The question is which of 14 crystals that contain aluminium has a band gap of 2.07 eV, within 0.20 eV. The band gap is calculated with G0W0@PBE in VASP, one candidate after the other. The structures used here come from an earlier relaxation with PBE. Candidates and their known mean atomic mass:

| candidate | mean atomic mass (u) |
|---|---|
| Al3BAs4 (P-4m2) | 49 |
| InAlN2 (Cm) | 42 |
| Al5GaN6 (R3) | 24 |
| GaAlN2 (P-4m2) | 31 |
| AlBP2 (P-4m2) | 25 |
| Al3Ga2InP6 (Cm) | 43 |
| LaAlO3 (Imma) | 43 |
| AlBN2 (R3m) | 16 |
| YAlO3 (R32) | 33 |
| AlGaBAs3 (P3m1) | 55 |
| AlGaInP3 (P3m1) | 51 |
| ScAlIn2N4 (P3m1) | 45 |
| Al5InP6 (Cm) | 36 |
| Sc2Al3BN6 (P3m1) | 22 |

The search relies on a rule for crystals that contain aluminium. From earlier results, those with a higher mean atomic mass mostly show a smaller band gap.

First we calculate Al5InP6. The band gap is 2.56 eV. Too high. We pick a candidate with a higher mean atomic mass, InAlN2 (42 u). The result is 1.95 eV. Result: InAlN2, with 1.95 eV. This meets the target of 2.07 eV.